vdW-DF-cx calculations in SIESTA 5.4.2, one candidate at a time, are used to find which of 10 crystals of space group I-4m2 has a minimum direct gap of 1.182 eV to within 0.090 eV. The candidates and their volumes per atom, as found in earlier calculations, are as follows.

| candidate | volume per atom (Å³) |
|---|---|
| AlGa2As3 | 23.627 |
| HfBN2Cl | 13.412 |
| Al3SbAs2 | 25.545 |
| Cd2HgTe3 | 35.500 |
| Sc2SnTe4 | 30.701 |
| TiBN2Cl | 11.973 |
| Al3As2P | 22.622 |
| ZrBN2Cl | 13.665 |
| Y2H2C | 21.231 |
| AlGa2N3 | 11.288 |

The choice of candidates follows a trend seen earlier for crystals of space group I-4m2. Those with a larger volume per atom mostly have a smaller minimum direct gap.

1. ZrBN2Cl is calculated first and gives 2.724 eV.
2. The result is too high. Moving to a larger volume per atom, Al3SbAs2 at 25.545 Å³ gives 1.196 eV.

The result is close enough to 1.182 eV, and the search ends with this crystal.